This search identifies, among 12 films with (11-20) faces, a crystal whose ionisation energy equals 5.761 eV within 0.040 eV, calculating one candidate at a time (LDA, GPAW). All crystal structures had been relaxed with PBEsol prior to these calculations.

The band gap of each candidate is known from earlier calculations, as listed below.

```
candidate          crystal structure                    film  band gap (eV)
Cd2PI(11-20)                     R3m                   6.5 Å          1.502
NaInSe2(11-20)                  R-3m                   7.9 Å          1.690
Zn2TeSe(11-20)                  P3m1                   8.3 Å          1.899
Al2InAsP2(11-20)                P3m1                   4.0 Å          1.967
LiNbO3(11-20)                    R3c                  10.3 Å          3.077
ScInTeS(11-20)                     –  7 Å, Te at the surface          0.746
Cd2HgTe2Se(11-20)               P3m1                   6.7 Å          1.119
KZnP(11-20)                        –   8 Å, K at the surface          1.230
AlGaPN(11-20)                   P3m1                   3.5 Å          2.470
MgGeN2(11-20)                   P3m1                   9.6 Å          0.840
CdGeAsP(11-20)                   R3m                   4.1 Å          1.098
AlAuTe2(11-20)                  P3m1                   4.4 Å          1.893
```

Among films with (11-20) faces, a larger band gap has mostly gone with a higher ionisation energy in earlier results, and this guides the search.

The first candidate, CdGeAsP(11-20), gives 5.566 eV. To raise the result, the next candidate has a larger band gap: Cd2HgTe2Se(11-20) at 1.119 eV, yielding 5.432 eV. Cd2HgTe2Se(11-20) departs from the expected trend, moving away from the target. Factors beyond the band gap matter, and the search continues. To raise the result, the next candidate has a larger band gap: Cd2PI(11-20) at 1.502 eV, yielding 5.571 eV. A linear estimate places the target near a band gap of 2.026 eV. The closest remaining candidate, Al2InAsP2(11-20) at 1.967 eV, yields 5.765 eV. This crystal meets the target of 5.761 eV, ending the search after four runs.